# A crystal with a chosen elastic constant C11 among crystals of space group R3m that contain phosphorus

For 13 crystals of space group R3m that contain phosphorus I look for an elastic constant C11 of 137.65 GPa, allowing 3.00 GPa. The elastic constant C11 is calculated in UPET with PET-MAD-S 1.6, one candidate after another. From earlier calculations, the candidates have the mean nearest-neighbour distances shown here.

```
candidate    mean nearest-neighbour distance (Å)
Al5P3N2                                     2.09
Al8Sb3AsP4                                  2.44
In5SbAsP3                                   2.59
Al4As3P                                     2.43
In5AsP4                                     2.56
Al3Ga2As3P2                                 2.41
MgPbAsP                                     2.59
In4B3P7                                     2.20
GaIn4As3P2                                  2.53
AlInB2P4                                    2.12
CdPbP2                                      2.57
Ga4P3N                                      2.20
B5PN4                                       1.59
```

In earlier results for crystals of space group R3m that contain phosphorus, crystals with a larger mean nearest-neighbour distance mostly had a lower elastic constant C11. I rely on this when picking the next candidate.

1. A first calculation, for In5AsP4, gives an elastic constant C11 of 107.60 GPa.
2. Too low. I therefore pick GaIn4As3P2, whose mean nearest-neighbour distance is smaller at 2.53 Å, and obtain 104.57 GPa.
3. With GaIn4As3P2 the value moved the wrong way, which shows that mean nearest-neighbour distance is not the only factor. I carry on. Since the result lies below the target, I choose a candidate with a smaller mean nearest-neighbour distance. It is Al8Sb3AsP4 (2.44 Å), and the result is 115.41 GPa.
4. The value falls short of the target. Next comes Al4As3P, with a smaller mean nearest-neighbour distance of 2.43 Å, and it gives 133.83 GPa.
5. The result stays under the target, so the next candidate should have a smaller mean nearest-neighbour distance. For Al3Ga2As3P2, with 2.41 Å, I get 136.22 GPa.

This crystal meets the target of 137.65 GPa, so the search ends here.